## A target minimum direct gap among sheets that contain tin

The aim is to find, among 13 sheets that contain tin, a crystal whose minimum direct gap is 1.19 eV within 0.09 eV. Each candidate is calculated in turn with PBE+D3(BJ) in VASP.

Each candidate's mean nearest-neighbour distance is known from earlier calculations and appears in the following table.

\begin{tabular}{lrr}
\hline
candidate & form & mean nearest-neighbour distance (Å) \\
\hline
GeSn3Se4S4 & 2 layers & 2.5638 \\
Hf2SnS6 & single layer & 2.5228 \\
MgSnO2 & single layer & 2.0578 \\
GeSn3Se7S & 2 layers & 2.6303 \\
TiSn3Se8 & 2 layers & 2.6254 \\
Zr2PtSnS8 & single layer & 2.4721 \\
SnSeS & turned 180°, S over Se & 2.6400 \\
ZnSn7O8 & single layer & 2.1517 \\
GeSnSb4Te8 & single layer & 2.9700 \\
TiSn2Se2S4 & single layer & 2.5346 \\
SnPb3I8 & 2 layers & 3.2213 \\
ZnSn5O6 & single layer & 2.1432 \\
Pt2SnSe5S & single layer & 2.5018 \\
\hline
\end{tabular}

Within sheets that contain tin, mean nearest-neighbour distance and minimum direct gap mostly move in opposite directions in earlier results, with a larger mean nearest-neighbour distance giving a smaller minimum direct gap. This guides which candidate comes next.

Calculated first, GeSn3Se4S4 gives a minimum direct gap of 0.43 eV. The result is too low. Next is Zr2PtSnS8, whose mean nearest-neighbour distance is smaller at 2.4721 Å, and it gives 1.03 eV. That is too low, so a crystal with a smaller mean nearest-neighbour distance comes next: ZnSn7O8, with 2.1517 Å. It gives 2.67 eV. Going by the results so far and the rule that guided the search, the wanted crystal should have a mean nearest-neighbour distance between 2.1517 Å and 2.4721 Å. None of the untried candidates lies in that range, so the search ends here. The closest result came from Zr2PtSnS8, with 1.03 eV.